Matching a required volume per atom within crystals that contain sulfur

We search 14 crystals that contain sulfur for one with a volume per atom of 13.51 Å³ to within 0.40 Å³, computing each candidate in turn with PBE in VASP.

The table lists each candidate with its known mean atomic mass.

```
candidate,mean atomic mass (u)
Be3CdS2 (R-3m),33.9
VMo3S8 (R-3m),49.6
Mg5CdS6 (P4/mmm),35.5
HS (Imm2),16.5
Au2TeS3 (I4/mmm),103.0
Be6S (Fm-3m),12.3
Mg3CdS4 (Pm-3m),39.2
PdPt2S6 (P-31m),76.5
Zr2S3 (Cmc2_1),55.7
Hf2SnS2 (I4/mmm),108.0
Dy3GaS2 (P-6m2),103.6
Zn4SeS3 (P-43m),54.6
GaS3 (P4/mmm),41.5
CdSeS3 (cubic perovskite),57.5
```

Among crystals that contain sulfur, previous calculations indicate that those with a higher mean atomic mass tend to have a larger volume per atom. The search uses this trend.

1. Starting with Mg3CdS4, we obtain a volume per atom of 18.75 Å³.
2. The result exceeds the target. We turn to Be6S, whose mean atomic mass is lower at 12.3 u, and obtain 13.45 Å³.

With the target of 13.51 Å³ met, this crystal is the one sought, found after two runs.